Which of the films that contain bismuth has the wanted work function?

Which of 14 films that contain bismuth has a work function of 2.535 eV, within 0.030 eV? We calculate the work function for one candidate at a time with PBEsol in VASP 6.6.1. The table below summarizes what earlier calculations give for the mean nearest-neighbour distance of each candidate.

```
candidate         crystal structure                    film  mean nearest-neighbour distance (Å)
GaNiIrBi(010)                Pmn2_1                  10.5 Å                               2.4866
PdBi2(010)                     C2/m                   8.5 Å                               2.7553
Mg3Bi(111)               Cu3Au type                  10.5 Å                               3.1842
InBi(100)                    P4/nmm                   9.8 Å                               3.1202
Tl2BiSbSe4(010)                C2/m                   6.3 Å                               2.9012
Bi3SbTe3Se3(010)                 Cm                   6.3 Å                               2.7637
PbBi(110)                    P4/mmm                   9.8 Å                               3.3324
Os3Bi2Sb4(100)                    –  9 Å, Bi at the surface                               2.5915
Pd3Bi2As4(001)                    –  9 Å, Bi at the surface                               2.5097
Ni3Sn2Bi2(001)                 C2/m                  15.7 Å                               2.5984
AuPdSn6Bi2(001)                  P2                  11.7 Å                               2.7950
Ba2Bi2Se3O2(010)               C2/m                   6.2 Å                               2.4402
BaSrBi(100)                  I4/mmm                   7.6 Å                               3.4548
SrHfBiSb(11-20)                 R3m                   6.4 Å                               2.9651
```

For films that contain bismuth, a larger mean nearest-neighbour distance has mostly gone along with a smaller work function in earlier results. That trend guides which candidate to try. The first candidate is Ni3Sn2Bi2(001), with a work function of 4.180 eV. Too high, so a larger mean nearest-neighbour distance is called for. The next choice is BaSrBi(100), at 3.4548 Å, and it yields 2.549 eV. This crystal fits the target of 2.535 eV, which ends the search.